Calculations with MACE-MPA-0 in MACE, done for one candidate at a time, are used to find which of 11 crystals that contain oxygen has a transverse speed of sound of 4.82 km/s, within 0.10 km/s.

For each candidate, the table gives the known mean atomic mass.

```
candidate               mean atomic mass (u)
Ba4Zr2SnPbO12 (I4/mmm)                 62.48
CdPdO2 (Pmna)                          62.71
Li4Ta3NbO12 (R3)                       42.78
MgHg3S2O2 (P3m1)                       90.27
ScAlO3 (R3)                            23.99
BaCaTi2O6 (P4mm)                       36.91
ZrNbPb2O6 (P4/m)                       69.45
La2AlGaO6 (C2/m)                       47.05
Sc3AlO6 (R3)                           25.78
GeSnO4 (Pmmm)                          42.56
MgGa4CdO8 (F-43m)                      38.83
```

Earlier results for crystals that contain oxygen show that those with a higher mean atomic mass mostly have a lower transverse speed of sound. This guides the choice of candidates. The search begins with MgHg3S2O2, which gives 1.38 km/s. Since the result is too low, the next candidate has a lower mean atomic mass. Sc3AlO6, with 25.78 u, gives 4.82 km/s. That is close enough to 4.82 km/s, so the search stops after two runs.